**Search over share of Fe replaced by Mn for a target net spin moment per atom of LaFeSi (P4/nmm)**

It is to be determined at which share of Fe replaced by Mn the net spin moment per atom of LaFeSi (P4/nmm) is 0.43 μB, with a tolerance of 0.02 μB. PBEsol calculations in the unnamed code are used for this. Only the settings 25, 50, 75 and 100 % are available for the runs.

A first run was made at 100 %, giving 0.58 μB. The first run used an extreme setting and gave too high a value. The search can therefore proceed in one direction only, and 50 % is selected next. The result is 0.33 μB. The linear estimate based on the last two runs is about 70 %. Since 75 % is the nearest available setting, it was chosen, giving 0.42 μB. This agrees with the target of 0.43 μB within the tolerance. The search is therefore completed, after three runs.